Out of 8 crystals of space group P4mm that contain oxygen, which one has a minimum direct gap of 2.22 eV within 0.05 eV? Candidates are calculated one at a time with rev-vdW-DF2 in CP2K 2026.2 to answer this. The mean atomic mass is already known for every candidate and is listed below.

\begin{tabular}{lr}
\hline
candidate & mean atomic mass (u) \\
\hline
CdSnO2 & 66 \\
CaTiO3 & 27 \\
PbTiO3 & 61 \\
BaTiO3 & 47 \\
ZrTiPb2O6 & 65 \\
CdSn3O4 & 67 \\
SrTiO3 & 37 \\
SnPbO2 & 89 \\
\hline
\end{tabular}

Earlier results for crystals of space group P4mm that contain oxygen show that those with a higher mean atomic mass mostly have a smaller minimum direct gap, which helps guide the choice of the next candidate.

1. SnPbO2 was calculated first and gives a minimum direct gap of 1.86 eV.
2. Being too low, this calls for a candidate with a mean atomic mass that is lower. CdSnO2, at 66 u, gives 1.37 eV.
3. The result for CdSnO2 moved away from the target, against the rule of thumb, so the mean atomic mass is evidently not all that matters. The search continues regardless. Being too low, this calls for a candidate with a mean atomic mass that is lower. SrTiO3, at 37 u, gives 2.21 eV.

This is the one we were after, which ends the search after three runs.